Among 13 crystals that contain nitrogen, one with an elastic constant C11 of 129.50 GPa, within 20.00 GPa, was to be found. Candidates were calculated one at a time with PET-MAD-S 1.6 in UPET. From earlier calculations, the following values of formation energy are available for the candidates:

| candidate | structure | formation energy (eV/atom) |
|---|---|---|
| Hf5C2N3 | R-3m | −1.66 |
| Na6PN | P-6m2 | −0.08 |
| TiNbCN | P3m1 | −0.91 |
| ZrNbCN | P3m1 | −1.24 |
| SiGe5N8 | I-4 | −0.31 |
| HfTiN2 | P4/nmm | −1.94 |
| Ga5In3As4N4 | P3m1 | −0.06 |
| W2MoN3 | P-6m2 | −0.28 |
| AlGaBN3 | P3m1 | −0.90 |
| NbN | rock salt | −1.13 |
| Al3Ga2As3N2 | R3m | −0.41 |
| ZrHfN2 | P4/nmm | −1.95 |
| Ga5AsN4 | I-4m2 | −0.45 |

For crystals that contain nitrogen, a higher formation energy has been found in earlier results to go mostly with a lower elastic constant C11. The choice was guided by this. For AlGaBN3, the first candidate, the elastic constant C11 came out as 342.04 GPa. The result exceeded the target, and Ga5In3As4N4, whose formation energy was −0.06 eV/atom, was chosen for its higher formation energy. It gave 122.71 GPa. The tolerance is met, so this is the crystal that was being looked for.